At which thickness of a film with (100) faces does the electron affinity of ZnCd2Se2S (I-4m2) reach 3.58 eV, within 0.03 eV? r2SCAN calculations in the unnamed plane-wave code answer this. The set of possible settings consists of 4.2, 6.3, 8.4 and 10.5 Å and nothing in between.

The search begins at 10.5 Å, which gives 4.11 eV. The run at the extreme setting returns a value above the target. This leaves settings on one side only, and the next candidate there is 8.4 Å. It yields 4.05 eV. Still short of the target, we step further to 4.2 Å, which returns 3.57 eV. With this run the target 3.58 eV is met within the tolerance. The search is complete after three runs.